**A scan over the biaxial strain in the (001) plane to reach a wanted mean nearest-neighbour distance for MgSiO3 (Pbcn)**

This search asks which biaxial strain in the (001) plane gives MgSiO3 (Pbcn) a mean nearest-neighbour distance of 1.6854 Å, within 0.0010 Å. The calculations are done with rigid-ion Morse in LAMMPS. Runs can be done at -2.4, -1.2, 0, +1.2 and +2.4 %, but not at any setting in between or beyond.

The first run, at 0 %, gives 1.6756 Å.

The value we have is too low, and we know that stretching a crystal usually moves its atoms apart. That points us to +2.4 %. This run gives 1.6853 Å.

That is close enough to the target of 1.6854 Å, so the search ends after two runs.